Crystals that contain oxygen: a search on mean nearest-neighbour distance

Question: which of 11 crystals that contain oxygen has a mean nearest-neighbour distance of 1.945 Å, within 0.010 Å? We calculate the mean nearest-neighbour distance one candidate at a time, using SevenNet-0 in SevenNet. Known values of mean atomic mass for the candidates:

```json
[
  {"candidate": "HfTi2Ge3O9", "structure": "P4mm", "mean atomic mass (u)": 42.4},
  {"candidate": "Sc2TiAlO6", "structure": "Fm-3m", "mean atomic mass (u)": 26.1},
  {"candidate": "ScInSi2O7", "structure": "C2", "mean atomic mass (u)": 29.8},
  {"candidate": "ZnAl2O4", "structure": "spinel", "mean atomic mass (u)": 26.2},
  {"candidate": "Ba2HfTiO6", "structure": "Amm2", "mean atomic mass (u)": 59.7},
  {"candidate": "Sc3AlO6", "structure": "Cm", "mean atomic mass (u)": 25.8},
  {"candidate": "ZnCd5O6", "structure": "P-3m1", "mean atomic mass (u)": 60.3},
  {"candidate": "TaAlO4", "structure": "C2/c", "mean atomic mass (u)": 45.3},
  {"candidate": "ZrSnPb2O6", "structure": "P4/mmm", "mean atomic mass (u)": 72.0},
  {"candidate": "ZrTiAl4O10", "structure": "Amm2", "mean atomic mass (u)": 25.4},
  {"candidate": "LaSc2BiO6", "structure": "R32", "mean atomic mass (u)": 53.4}
]
```

For crystals that contain oxygen, earlier results link mean atomic mass and mean nearest-neighbour distance. A higher mean atomic mass usually means a larger mean nearest-neighbour distance. The choice follows that link.

1. The first candidate is HfTi2Ge3O9. Its mean nearest-neighbour distance comes out as 1.967 Å.
2. Above target. The next choice is ZnAl2O4, with a lower mean atomic mass of 26.2 u. Its result is 1.939 Å.

This crystal meets the target of 1.945 Å within the tolerance. We stop here, after two runs.